Problem: which of 11 crystals of space group P6_3/mmc that contain iridium has a mean nearest-neighbour distance of 2.645 Å, within 0.020 Å? I calculate the mean nearest-neighbour distance with PBEsol in the unnamed plane-wave code, one candidate at a time. The table lists the mean atomic mass, which I already have for all candidates.

```
candidate,mean atomic mass (u)
IrB2,71.28
IrRu3,123.86
Nb2Al3Ir,76.50
Ir2CS,107.13
Ir3Mo,168.15
Ta2Al3Ir,105.84
VIr3,156.90
Ir3W,190.12
Cu3Ir,95.71
Al3Ir,68.29
ZrIr3,166.97
```

In earlier results for crystals of space group P6_3/mmc that contain iridium, the mean nearest-neighbour distance is mostly larger when the mean atomic mass is higher. This tells me which candidate to try. The first candidate is Ir3Mo. Its mean nearest-neighbour distance is 2.697 Å. The result is above the target. Next I try ZrIr3, whose mean atomic mass is lower (166.97 u), and obtain 2.738 Å. With ZrIr3 I went further from the target, contrary to the rule of thumb. The mean atomic mass alone does not decide the matter, and I go on. To bring the value down I need a lower mean atomic mass, so I calculate VIr3 (156.90 u) and find 2.656 Å. This crystal meets the requirement, and the search ends.